# Finding a suitable density among crystals of three elements

The task is to find which of 12 crystals of three elements has a density of 5.588 g/cm³, within 0.200 g/cm³. We shall calculate the density with PBE in VASP, taking one candidate after another.

The table below lists the mean atomic mass of each candidate, which is already known.

```
candidate,structure,mean atomic mass (u)
Zn3CdSe4,P-43m,78
In2Te2O,I4/mmm,100
KBe2Br,Cmmm,34
Co3SbN,Pm-3m,63
KTaP2,P-3m1,70
SrHf2O5,Cmmm,66
Mg6TiW,Amm2,47
ZnCdSe2,P-4m2,84
BeGeF4,Cmmm,26
ZnPb6F,Fm-3m,166
Al2InN3,P-62m,35
Sc3B2N,P6/mmm,28
```

In earlier results for crystals of three elements, the mean atomic mass and the density mostly rise together, with a higher mean atomic mass going with a higher density. This tells us which candidate to pick. First, KBe2Br: the calculation gives 1.700 g/cm³. That is too low, so we pick a crystal with a higher mean atomic mass: In2Te2O, whose mean atomic mass is 100 u. It gives 5.599 g/cm³. That falls within the tolerance, so the search among the crystals is complete.